Exercise: searching crystals that contain hafnium for a wanted effective hole mass

The task is to find, among 9 crystals that contain hafnium, a crystal whose effective hole mass is 0.51 mₑ. A deviation of 0.04 mₑ is allowed. The calculations use revPBE in SIESTA, one crystal after another. The structures used here come from an earlier relaxation with PBEsol.

We already know the minimum direct gap of every candidate from earlier calculations. The values are as follows.

| candidate | minimum direct gap (eV) |
|---|---|
| Hf2SN2 (P6_3/mmc) | 1.99 |
| Hf3Si3N8 (R3) | 2.83 |
| BaHfAl2O6 (I-42m) | 3.53 |
| ZrHf3S8 (Pmm2) | 0.81 |
| HfTiPb2O6 (Amm2) | 2.32 |
| Sr3HfSnO7 (I4mm) | 3.44 |
| HfSi4GeN8 (F-43m) | 3.31 |
| HfTiSn2O6 (Amm2) | 1.98 |
| ZrHfSnPb3O9 (Pm) | 2.97 |

What do earlier results tell us? For crystals that contain hafnium, the effective hole mass is mostly larger when the minimum direct gap is larger. We pick candidates with this in mind.

1. The search begins with HfSi4GeN8, which gives 1.32 mₑ.
2. The value exceeds the target. Next is HfTiSn2O6, with a smaller minimum direct gap, namely 1.98 eV. The calculation gives 0.50 mₑ.

This crystal is the one we were looking for.